Search over biaxial strain in the (11-20) plane for a target minimum direct gap of AlN (wurtzite)

The minimum direct gap of AlN (wurtzite) should reach 5.87 eV within 0.01 eV. The biaxial strain in the (11-20) plane is varied to find the point. Method: PBE0@PBE, program: GPAW. The crystal structures were relaxed beforehand with PBEsol. Calculations can be done for 0, +0.8, +1.6 and +2.4 % and for no other settings.

Run 1, at 0 %: 6.17 eV. Run one was at an extreme setting. The value was above the target. Only one direction is left to search. +0.8 % was tried next. Result: 6.10 eV. Not far enough yet. Going on to +1.6 % gives 6.00 eV. Drawing a straight line through the two latest runs points to about +2.64 %. So the next run is at +2.4 %, which gives 5.87 eV. The target was 5.87 eV. This result is within the tolerance. No further runs are needed.